We look for a crystal among 11 crystals of space group F-43m with a mean nearest-neighbour distance of 1.822 Å, to within 0.030 Å. Each candidate is calculated separately, using r2SCAN in GPAW.

To guide the choice, here is the mean atomic mass of every candidate, known before the search.

\begin{tabular}{lr}
\hline
candidate & mean atomic mass (u) \\
\hline
CaAu5 & 170.8 \\
NaNbSnBiO6 & 54.0 \\
AlMo4S8 & 51.3 \\
MgIn4CdS8 & 60.9 \\
LiAgPtSn & 107.2 \\
BaCdFeH6 & 34.6 \\
Li2InAg & 59.1 \\
LiInAuSn & 109.4 \\
Zn2AuGe & 100.1 \\
LiLuRhSb & 101.6 \\
Li2GaAu & 70.1 \\
\hline
\end{tabular}

To choose the next candidate, the workflow relies on earlier results for crystals of space group F-43m: in these, a higher mean atomic mass mostly comes with a larger mean nearest-neighbour distance.

1. We start with Zn2AuGe, which gives 2.793 Å.
2. The target lies below this result, so the search continues with BaCdFeH6, which has a lower mean atomic mass of 34.6 u. It yields 1.820 Å.

Since this matches 1.822 Å within the tolerance, the search ends with this crystal.